Target: a mean nearest-neighbour distance of 2.217 Å for ScN (rock salt), within 0.002 Å. Variable: thickness of a film with (001) faces. Method: MACE-MPA-0 in MACE 0.3.16. The available settings are limited to 6.8, 11.3, 15.8 and 20.3 Å.

The first run, at 11.3 Å, gives 2.199 Å. Too low. With one run the direction is unknown, so a second run is made at 20.3 Å: 2.217 Å. The run at 20.3 Å meets the target of 2.217 Å with 2.217 Å, after two runs.